Search over the pressure for a target density in YNbO4 (Cmmm)

Calculations with PBE (VASP 6.6.1) are used to find the pressure that brings the density of YNbO4 (Cmmm) to 5.056 g/cm³, within 0.010 g/cm³. Calculations are available only at the following settings: 0, 2.5, 5 and 7.5 GPa.

The first run, at 7.5 GPa, gives 5.266 g/cm³. The result so far is too high. Given that pressure raises the density, 5 GPa is chosen next and yields 5.198 g/cm³. A straight line through the last two runs reaches the target at about -0.2 GPa. The nearest available setting, 0 GPa, gives 5.051 g/cm³. This agrees with the target within the tolerance. The search ends after three runs.